The question was which of 9 crystals that contain sulfur would give a formation energy of -0.6574 eV/atom, with a tolerance of 0.0500 eV/atom. Candidates were calculated one after the other with PET-OMat-S+D3(BJ) in UPET. The table below gives the mean atomic mass of every candidate, which was known beforehand.

```
candidate    structure  mean atomic mass (u)
Hf3TiS8           P2/m                  70.0
AlGa2InS6           R3                  47.4
In4TeSe2S          R3m                  97.1
HfSeS             C2/m                  96.5
Zn4TeSe2S           Pm                  72.4
Bi6Te3Se4S2         Cm                 134.4
BiSb3S4Br4          Pm                  85.2
HgSnS3             R-3                  83.1
CaZn2SeS2         P3m1                  52.3
```

Previous results for crystals that contain sulfur pointed to a higher formation energy in those with a higher mean atomic mass, and this served as the guide for the search.

The calculation for the first candidate, HgSnS3, gave -0.3895 eV/atom. That was too high, so a crystal with a lower mean atomic mass came next: Hf3TiS8, whose mean atomic mass was 70.0 u. It gave -1.6211 eV/atom. The value fell short of the target, so the search turned to a crystal with a higher mean atomic mass, Zn4TeSe2S at 72.4 u. The result was -0.6159 eV/atom. With this result close enough to -0.6574 eV/atom, the search among the crystals was complete.